**Tuning the mean nearest-neighbour distance of TiMo2C3 (P-6m2) through the biaxial strain in the (0001) plane**

Calculations with SevenNet-l3i5 in SevenNet are used to find the biaxial strain in the (0001) plane at which the mean nearest-neighbour distance of TiMo2C3 (P-6m2) comes to 2.186 Å, within 0.002 Å. The available runs cover 0, +1.5, +3 and +4.5 % and nothing in between.

We start at 0 % and obtain 2.172 Å. It is known that stretching a crystal usually moves its atoms apart. With the current value too low, the search moves to +1.5 % and obtains 2.185 Å. With the target reached within the tolerance, no further runs are needed. In total the search took two runs.